Strain along [001] under uniaxial stress needed for a given density of GaW3N (Pm-3m)

The question is at which strain along [001] under uniaxial stress the density of GaW3N (Pm-3m) reaches 15.82 g/cm³, within 0.02 g/cm³. Calculations with PBEsol in VASP answer it. Runs are available only at -3.6, -2.4, -1.2 and 0 %.

The first run, at 0 %, gives 15.49 g/cm³. So far the result is too low. Because stretching a crystal usually lowers its density, the search moved to −1.2 %. That run gave 15.60 g/cm³. A straight line through the last two runs reaches the target at about −3.6 %. The nearest available setting is −3.6 %. It gives 15.82 g/cm³. This is within the tolerance of the target, so the search stops.